This section looks for a refractive index of 1.894, within 0.050, among 14 crystals that contain indium. We compute the refractive index of each candidate separately, with PBE in VASP.

Earlier calculations give the band gap of each candidate. The table lists these values.

```
candidate   structure  band gap (eV)
GaInO3            R32           1.38
Sc2AlInN4        C2/m           1.59
MgZnIn4S8       F-43m           1.29
InF3             R-3c           3.97
ScInO3            R32           2.75
Al2GaInN4       P-42m           1.77
AlInP2          P-4m2           1.57
Y2ScInN4         C2/m           0.96
Al2Ga3InP6         Pm           1.51
Al3InO6            R3           3.51
Al5InN6           R32           2.14
Al3Ga2InN6       P31m           2.02
Sc2AlInN4        P2/m           1.43
Al5InN6            R3           2.83
```

In earlier results for crystals that contain indium, the band gap and the refractive index mostly move in opposite directions. A larger band gap thus points to a lower refractive index. This guides the choice.

The search begins with Al2GaInN4, which gives a refractive index of 2.399. This is too high. So a crystal with a larger band gap is next: ScInO3, with a band gap of 2.75 eV. It gives 2.185. Since the result is too high, Al3InO6 comes next. Its band gap of 3.51 eV is larger. The calculation gives 1.926. This meets the target of 1.894, so the search ends here.